It is to be found which of 11 crystals that contain calcium reaches a formation energy of -1.2129 eV/atom to within 0.1000 eV/atom. For this, r2SCAN calculations in the unnamed plane-wave code are run on one candidate at a time.

The following table lists the volume per atom of the candidates, taken from earlier calculations.

| candidate | structure | volume per atom (Å³) |
|---|---|---|
| SrCaCd4Sb4 | C2/m | 29.901 |
| Ca2SiO4 | P2_1/c | 13.458 |
| CaMg2ZnCd2S6 | Cm | 24.287 |
| Ca2CrWO8 | I-4m2 | 14.335 |
| CaCu2SnSe3S | Cm | 24.795 |
| SrCaO2 | R-3m | 15.433 |
| CaBr2 | rutile | 33.694 |
| Ca2ZrTiO6 | I4/m | 12.151 |
| Ca3MgO | Pm-3m | 24.394 |
| CaTi2PbO6 | P4/mmm | 11.807 |
| BaCaHf2O6 | I-42m | 13.722 |

Earlier results for crystals that contain calcium show that those with a larger volume per atom mostly have a higher formation energy. This trend is used to guide the choice of candidates.

A first calculation was made for Ca2SiO4, giving -3.3203 eV/atom. Since the result was too low, SrCaCd4Sb4 was chosen next for its larger volume per atom of 29.901 Å³. A value of -0.6183 eV/atom was obtained. A straight line through the last two results puts the target at a volume per atom of about 26.283 Å³. Of the remaining candidates, CaCu2SnSe3S comes nearest (24.795 Å³), and it gave -0.7783 eV/atom. Since the result was too high, Ca3MgO was chosen next for its smaller volume per atom of 24.394 Å³. A value of -1.2391 eV/atom was obtained. Since this crystal meets the target, it is taken as the result of the search, which required four runs.